The aim is to find the share of Mo replaced by Re at which Mo (bcc) has a density of states near the Fermi level of 0.652 states/eV per atom to within 0.004 states/eV per atom. Each run is a PBE calculation in CP2K 2026.2. Only 0, 3.12, 6.25 and 12.5 % can be used as settings for the runs.

The search begins at 3.12 %, with a result of 0.672 states/eV per atom. The result is above the target. A run at 0 % shows which way to move, giving 0.650 states/eV per atom. With 0.650 states/eV per atom at 0 %, the target of 0.652 states/eV per atom is reached in two runs.